The task is to pick out, from 14 crystals that contain silicon, one with a density of 4.9 g/cm³ within 0.2 g/cm³. The candidates are calculated singly with TPSS in VASP. Each candidate's mean atomic mass is known in advance, and the list is below.

| candidate | structure | mean atomic mass (u) |
|---|---|---|
| TiSiC2 | P6_3mc | 25 |
| RuSi | P6_3/mmc | 65 |
| HfTiSi4C6 | P3m1 | 34 |
| Si2Ge | C2/m | 43 |
| SiCO4 | Imm2 | 17 |
| SiC | P6_3mc | 20 |
| SiC | Cm | 20 |
| SiGeO4 | I4_1md | 27 |
| Hf2SiN4 | P-3m1 | 63 |
| Si2GeC | Pmn2_1 | 35 |
| SiO2 | P6_222 | 20 |
| Ti3NbSi4 | Pmmm | 44 |
| HfSi4GeN8 | R3m | 34 |
| Pd2SiGe | Pmc2_1 | 78 |

In earlier results for crystals that contain silicon, those with a higher mean atomic mass have tended to show a higher density, and we use that to choose the next candidate. Our first calculation, for SiO2, gives 2.4 g/cm³. The result is below the target, so the next pick has a higher mean atomic mass. That is Ti3NbSi4, with 44 u, and it gives 4.9 g/cm³. This is the one we were looking for, found after two runs.